Screening crystals that contain potassium for a given minimum direct gap

Among 15 crystals that contain potassium, which one comes to a minimum direct gap of 1.866 eV, within 0.200 eV? To find out, r2SCAN calculations are run in GPAW, one crystal at a time.

Earlier calculations give the following values of formation energy for the candidates.

```
candidate   structure  formation energy (eV/atom)
KSnAs          P6_3mc                       −0.50
K6ZnTe4        P6_3mc                       −1.15
RbKNaInCl6      F-43m                       −1.91
KAlTeS           Pmm2                       −1.03
KCuO           I4/mmm                       −1.07
KLuS2            R-3m                       −2.17
K3PCl6          Fm-3m                       −1.53
KClF4          I4/mcm                       −1.53
KScTi2O6         Pmm2                       −3.22
CsKH2F4          I422                       −2.38
CsKI2           P-3m1                       −1.85
K5PS4Cl2         Amm2                       −1.49
K2TaNbO6         Pmm2                       −2.86
K2ICl          P4/mmm                       −1.98
KAg3Se2          C2/m                       −0.51
```

In previous results for crystals that contain potassium, the minimum direct gap is mostly smaller when the formation energy is higher. That trend guides which candidate to try.

1. For CsKI2, the first candidate, the result is 4.399 eV.
2. Too high, so a higher formation energy is wanted next. KAg3Se2, with −0.51 eV/atom, gives 0.375 eV.
3. A straight line through the last two results puts the target at a formation energy of about −1.01 eV/atom. Of the crystals left, KAlTeS comes nearest, at −1.03 eV/atom, and gives 0.773 eV.
4. Below the target. Next is K5PS4Cl2, with a formation energy of −1.49 eV/atom, which is lower. The calculation gives 3.233 eV.
5. The linear estimate from the last two results is a formation energy of about −1.23 eV/atom. The closest remaining candidate is K6ZnTe4 (−1.15 eV/atom). It gives 1.990 eV.

That matches the target 1.866 eV within the tolerance, and the search ends after five runs.